Our target is a volume per atom of 12.21 Å³ for ZrHfGe2O8 (P2), within 0.01 Å³. We vary the biaxial strain in the (100) plane and calculate each setting with PET-MAD-S 1.6 in UPET. We restrict the search to -1, -0.5, 0, +0.5 and +1 %, since these are the only settings at which a run is possible.

The first run, at +1 %, gives 12.26 Å³. The value so far is too high. Since stretching a crystal usually gives it more volume, we move to 0 %, which gives 12.16 Å³. A linear estimate from the last two runs points to about +0.50 %. We run at +0.5 %, the closest setting we have, and get 12.21 Å³. That meets the target: at +0.5 % the value is 12.21 Å³.